Locating a chosen maximum zone-centre phonon frequency without LO shift among crystals that contain gallium

This section searches 13 crystals that contain gallium for a crystal with a maximum zone-centre phonon frequency without LO shift of 266.7 cm⁻¹, to within 20.0 cm⁻¹. Each candidate in turn is calculated in UPET 0.3.1 with PET-MAD-S 1.6.

Values of the bulk modulus, known from earlier calculations, are available for all candidates and are gathered below.

| candidate | bulk modulus (GPa) |
|---|---|
| GaCuTeSe (P3m1) | 54 |
| Al2GaAs2N (P3m1) | 90 |
| AlGaIn4N6 (Cm) | 156 |
| AlGa2In3P6 (P3m1) | 72 |
| Ga2In3As2P3 (Cm) | 64 |
| GaCuS2 (I-42d) | 78 |
| Ga3AgAs2Te2 (P-4m2) | 53 |
| Ga2CS (P3m1) | 93 |
| Ga2InSb2As (Imm2) | 50 |
| Al2GaP3 (Imm2) | 80 |
| GaIn4Bi5 (R3m) | 35 |
| Al8GaInSb10 (Cm) | 50 |
| AlGa3In4N8 (P-4) | 164 |

Among crystals that contain gallium, a higher bulk modulus has mostly gone together with a higher maximum zone-centre phonon frequency without LO shift in earlier results, and the search makes use of this.

Calculated first, Ga2In3As2P3 has a maximum zone-centre phonon frequency without LO shift of 347.0 cm⁻¹. Above the target as it is, this result calls for a crystal with a lower bulk modulus. The choice falls on Ga2InSb2As, with 50 GPa, which gives 229.0 cm⁻¹. Drawing a straight line through the last two points, one expects the target at a bulk modulus of roughly 54 GPa. The nearest remaining crystal is GaCuTeSe, with 54 GPa, which yields 277.5 cm⁻¹. Here the target of 266.7 cm⁻¹ is met, and the crystal in question has been found after three runs.